Solving for thickness of a hydrogen-capped film with (110) faces: the minimum direct gap of SiC (zinc blende)

We look for the thickness of a hydrogen-capped film with (110) faces that brings the minimum direct gap of SiC (zinc blende) to 3.2 eV within 0.1 eV, using GLLB-SC in GPAW 26.7.0. A relaxation with PBE provides the crystal structures used here. Runs are possible at 6.2, 9.2, 12.3 and 15.4 Å, and at no other setting.

The search begins at 6.2 Å, which gives 4.1 eV. The run at the extreme setting returns a value above the target. This leaves settings on one side only, and the next candidate there is 12.3 Å. It yields 3.2 eV. That is close enough to the target 3.2 eV, and the search ends. It takes two runs in total.